Which of 12 crystals of the WC type has a maximum zone-centre phonon frequency without LO shift of 483.57 cm⁻¹, within 20.00 cm⁻¹? The maximum zone-centre phonon frequency without LO shift is calculated with LDA in the unnamed plane-wave code, one candidate at a time. Earlier calculations give the volume per atom of each candidate:

| candidate | volume per atom (Å³) |
|---|---|
| NbCu | 14.410 |
| MoSb | 18.907 |
| MoC | 10.004 |
| TaCu | 14.532 |
| NbN | 10.479 |
| TiCu | 13.181 |
| TaC | 11.098 |
| MoP | 13.919 |
| WC | 10.127 |
| MgZn | 17.008 |
| AlCu | 12.800 |
| WN | 9.888 |

Earlier results for crystals of the WC type show that those with a larger volume per atom mostly have a lower maximum zone-centre phonon frequency without LO shift. This guides the choice.

The first run, for TiCu, gives 262.47 cm⁻¹.

Too low, hence WN, with volume per atom 9.888 Å³, which is smaller. It gives 495.11 cm⁻¹.

This is the crystal sought. The search took two runs.